Which of 15 films that contain silicon has an ionisation energy of 8.233 eV, within 0.100 eV? We calculate the ionisation energy one candidate at a time with PBE in VASP. The table below lists the band gap for each candidate, taken from earlier calculations.

| candidate | crystal structure | film | band gap (eV) |
|---|---|---|---|
| SiPb(11-20) | wurtzite | 8.8 Å | 0.333 |
| HfSiO4(100) | I-4m2 | 7.5 Å | 3.169 |
| SiGe4(100) | C2/m | 11.6 Å, H-capped | 0.857 |
| ZnSiO3(100) | C2/m | 19.9 Å | 1.416 |
| LaTaSi2O8(100) | I-4m2 | 10.4 Å | 2.909 |
| Cd2Si2BiAs3(11-20) | – | 8 Å, Bi at the surface | 0.240 |
| HfTiSi2C4(11-20) | P3m1 | 8.1 Å | 0.962 |
| Mg6SiGeSn(100) | Imm2 | 4.6 Å | 0.474 |
| ZnAg2SiSe4(100) | I-4 | 9.0 Å | 1.313 |
| CdSiAs2(11-20) | – | 8 Å, As at the surface | 0.351 |
| MgSiO3(001) | C2/m | 11.1 Å | 2.553 |
| K2SiF6(110) | Fm-3m | 8.8 Å | 6.611 |
| SiGe3Sn2(010) | Cm | 6.4 Å, H-capped | 1.165 |
| Zn3Si2GeN6(10-10) | P31m | 9.4 Å | 0.699 |
| Si2Sn(110) | Imma | 5.8 Å, H-capped | 2.146 |

For films that contain silicon, earlier results link a larger band gap mostly to a higher ionisation energy. We pick candidates with this in mind. ZnSiO3(100) comes first. Its ionisation energy is 6.427 eV. Since the value is too low, we choose HfSiO4(100), with a larger band gap of 3.169 eV, and obtain 5.962 eV. This result for HfSiO4(100) departs from the target despite its band gap, so the rule of thumb has limits. The search goes on. We need a larger band gap and take K2SiF6(110), with 6.611 eV. It returns 8.282 eV. This meets the target 8.233 eV, so this crystal is the one we look for. The search ends after three runs.